The question is at which biaxial strain in the (100) plane the volume per atom of YScAl2N4 (Pmm2) reaches 10.385 Å³, within 0.020 Å³. I answered it with PET-OMAD-S calculations in UPET 0.3.1. For reference, the setup only allows runs at -2.25, -1.5, -0.75 and 0 %.

The first run, at 0 %, gives 10.637 Å³. The current value is too high, and stretching a crystal usually gives it more volume. That makes -1.5 % the sensible next step. It gave 10.373 Å³. That sits within the tolerance of the target, so no further runs are needed. Total: two runs.